Which of the films with (11-20) faces has the surface energy we need

I looked for one of 11 films with (11-20) faces with a surface energy of 0.431 J/m² within 0.100 J/m², calculating the candidates one by one with PBE in the unnamed code. The candidates' mean nearest-neighbour distances, from calculations done earlier, are set out in this table:

```
candidate        crystal structure   film  mean nearest-neighbour distance (Å)
LiNbO3(11-20)                  R3c  5.2 Å                               1.8789
TaN(11-20)                 WC type  4.4 Å                               2.1185
Al4SiC2(11-20)                R-3m  3.6 Å                               2.0029
In2SbP(11-20)                 P3m1  4.4 Å                               2.5947
Zn2Cu5(11-20)                 R-3m  5.3 Å                               2.4931
MgCdSe2(11-20)                 R3m  6.5 Å                               2.5695
Ge2PbC(11-20)                P-6m2  5.9 Å                               2.1413
CdPbTeS(11-20)                 R3m  4.3 Å                               2.6131
ZnCdTe2(11-20)                P3m1  4.5 Å                               2.6657
TiNbAlC(11-20)              P6_3mc  4.6 Å                               2.2304
ZrHf3CN3(11-20)                R3m  4.9 Å                               2.1854
```

I chose candidates with one trend in mind: in earlier results for films with (11-20) faces, those with a larger mean nearest-neighbour distance tend to have a lower surface energy. TiNbAlC(11-20) was calculated first and gave a surface energy of 2.490 J/m². Being above the target, this pointed towards a larger mean nearest-neighbour distance, so I took ZnCdTe2(11-20) next, with a mean nearest-neighbour distance of 2.6657 Å, and got 0.137 J/m². Fitting a straight line to the last two results gives a mean nearest-neighbour distance of 2.6113 Å or so for the target. Among the rest, CdPbTeS(11-20) is closest at 2.6131 Å, and its value came to 0.078 J/m². The value for CdPbTeS(11-20) moved away from the target rather than towards it, a sign that the mean nearest-neighbour distance alone doesn't decide things. Since the result is below the target, I picked MgCdSe2(11-20), whose mean nearest-neighbour distance is smaller, at 2.5695 Å. It came out at 0.376 J/m². So this is the crystal in question, and the search ended after four runs.